The task is to find, among 12 crystals that contain molybdenum, one with a formation energy of -0.526 eV/atom, give or take 0.040 eV/atom. Each candidate is calculated in turn with rev-vdW-DF2 in CP2K 2026.2. Each candidate comes with a known mean atomic mass:

| candidate | structure | mean atomic mass (u) |
|---|---|---|
| WMo3Te8 | Imm2 | 124.4 |
| WMo3S12 | P4 | 53.5 |
| NbVMoSi6 | P2 | 45.4 |
| WMo3Te6Se2 | P3m1 | 116.3 |
| TiMoS4 | P-6m2 | 45.3 |
| WMoTe2S2 | P-6m2 | 99.9 |
| MoSnTe2Se2 | P-6m2 | 104.6 |
| Nb2Mo2Si7Ge | P4mm | 53.9 |
| WMoSe4 | Pmma | 99.3 |
| MoSnS4 | P-6m2 | 57.1 |
| ZrMoS4 | P-6m2 | 52.6 |
| HfMoS4 | P-6m2 | 67.1 |

Among crystals that contain molybdenum, a higher mean atomic mass usually goes with a higher formation energy. The search uses this as a guide.

1. The search opens with HfMoS4. Its formation energy is -1.270 eV/atom.
2. The result is too low. The next pick is WMo3Te6Se2, with a higher mean atomic mass of 116.3 u. It returns -0.249 eV/atom.
3. Following a straight line through the last two points leads to a mean atomic mass of about 103.0 u. Among the remaining crystals, MoSnTe2Se2 is closest, at 104.6 u. It yields -0.106 eV/atom.
4. The guide misleads here. The result for MoSnTe2Se2 moved away from the target, showing that the mean atomic mass is not everything. We keep going. To bring the value down, a crystal with a lower mean atomic mass is chosen: WMoSe4, at 99.3 u. It gives -0.591 eV/atom.
5. A linear estimate from the last two results points to a mean atomic mass near 100.0 u. The closest remaining candidate is WMoTe2S2, with 99.9 u. Its result is -0.505 eV/atom.

This crystal is the one the search was looking for.